Which of 11 crystals that contain rubidium has a band gap of 5.8 eV, within 0.2 eV? To find out, I calculated the band gap with HSE06@PBE in GPAW for one candidate after another. I took the crystal structures as relaxed with PBEsol and did not relax them again.

Each candidate is listed below with its mean atomic mass, known in advance.

| candidate | structure | mean atomic mass (u) |
|---|---|---|
| RbLi3I4 | Pm-3m | 76.7 |
| Rb4SrMgZn2F12 | I4/mmm | 40.6 |
| Rb3NbO8 | I-42m | 39.8 |
| Cs3RbI2Br2 | R-3m | 112.2 |
| RbPbI2Br | P4/mmm | 125.3 |
| Rb2PtSe2 | Immm | 104.8 |
| Rb2CaZnF6 | P4/mmm | 39.0 |
| Rb3ZnCl5 | I4/mcm | 55.4 |
| RbAgB2F8 | Amm2 | 30.6 |
| Rb2PtCl4 | P4/mmm | 72.5 |
| RbYSeO | Pmm2 | 67.3 |

I chose candidates using a trend from earlier results for crystals that contain rubidium. Within this group, a higher mean atomic mass is mostly accompanied by a smaller band gap.

The first candidate was RbPbI2Br. Its band gap came out as 1.7 eV. To bring the value up, I turned to a crystal with a lower mean atomic mass. That was Rb3ZnCl5, at 55.4 u, which gave 5.7 eV. That matches the target of 5.8 eV within the tolerance, which makes this crystal the one sought. The search took two runs.